Adjustment of share of As replaced by N to reach a set longitudinal speed of sound for Al2Ga3InAs6 (P31m)

For Al2Ga3InAs6 (P31m), the share of As replaced by N giving a longitudinal speed of sound of 5.5 km/s, to within 0.1 km/s, was sought through a series of calculations with PET-MAD-S 1.6 in UPET. Only the settings 33.3, 66.7, 83.3 and 100 % were open to calculation.

The run at 100 % came first and gave 7.7 km/s.
The value from the first run was too high, and that run had already used a setting at the limit of the range. This left settings on one side only. The run with 66.7 % gave 6.4 km/s.
The straight line through the two most recent results crossed the target near 44 %. At 33.3 %, the nearest available setting, the result was 5.5 km/s.
This was within the tolerance, and the search ended.